Which of 11 crystals of space group P4/mmm had a formation energy of -2.71 eV/atom, within 0.10 eV/atom? The formation energy was calculated for one candidate at a time with PBE in GPAW.

Each candidate's mean atomic mass was already available and is listed below.

```
candidate  mean atomic mass (u)
SrCaTa2O6                    59
LaScAl2O6                    33
LaIn2Sn                     122
Ba2RuSnO6                    59
Mn2FePt                      90
TaWSi2Ge2                    94
RbMg2AgF6                    36
La2AlFeO6                    46
Mn2CoPd                      69
NbWSiC                       79
Ba2ZrNbO6                    55
```

This rule held for crystals of space group P4/mmm in earlier results: those with a higher mean atomic mass mostly had a higher formation energy. It shaped the order of the search.

1. LaScAl2O6 was calculated first. Its formation energy came to -3.01 eV/atom.
2. The result fell short, so a crystal with a higher mean atomic mass came next. RbMg2AgF6, at 36 u, gave -2.84 eV/atom.
3. Since the value was below the target, La2AlFeO6 was tried next, with a higher mean atomic mass of 46 u. The result was -2.76 eV/atom.

That was close enough to -2.71 eV/atom, so this crystal was the one the search had been looking for. It took three runs.